This page records a search for the strain along [001] under uniaxial stress at which the minimum direct gap of Sr2HfTiO6 (P4/mmm) comes to 2.54 eV, with a tolerance of 0.01 eV. All runs use PBE in FLEUR MaX-R8.1. The crystal structures were relaxed beforehand with PBEsol. We can run calculations at -1.2, 0, +1.2 and +2.4 % and at no other settings.

We start at 0 %, which gives 2.61 eV. That is too high, and a single run does not show which way to go, so a second run is made at +1.2 %. It gives 2.56 eV.

That was a move in the right direction, though not far enough, so we go on to +2.4 %, which gives 2.51 eV. Between the neighbouring settings +1.2 % and +2.4 % the result crosses 2.54 eV, but neither run is within the tolerance, so no available setting will do. The closest result is 2.56 eV, from +1.2 %. A linear estimate places the target at about +1.7 %.

Summary of runs, earliest first:

| strain (%) | minimum direct gap (eV) |
|---|---|
| 0 | 2.61 |
| 1.2 | 2.56 |
| 2.4 | 2.51 |